### The thickness of a film with (11-20) faces that gives MoP (WC type) a chosen mean nearest-neighbour distance

The task is to find the thickness of a film with (11-20) faces that brings the mean nearest-neighbour distance of MoP (WC type) to 2.3971 Å, within 0.0010 Å. Each run uses r2SCAN in GPAW 26.7.0. Only the settings 4.8, 6.4, 8 and 9.6 Å are available for this search.

A first run at 6.4 Å returns 2.4042 Å. The result lies above the target. A second run at 8 Å shows the direction and gives 2.4120 Å. The step went the wrong way, so the run at 4.8 Å, on the other side, follows and gives 2.3975 Å. This lies within the tolerance, so the search stops here.